Target for Sb2Te2S (R3m): a volume per atom of 26.83 Å³, within 0.10 Å³. I vary the pressure and calculate each setting with PBE+D3(BJ) in the unnamed code. My calculations are restricted to 0, 1.5, 3 and 6 GPa, so the answer has to come from those runs.

First run at 1.5 GPa: 27.58 Å³.

Pressure lowers the volume per atom. With the current value too high, that points me to 3 GPa, and the run there gives 26.87 Å³.

That is inside the tolerance, and I need no further runs.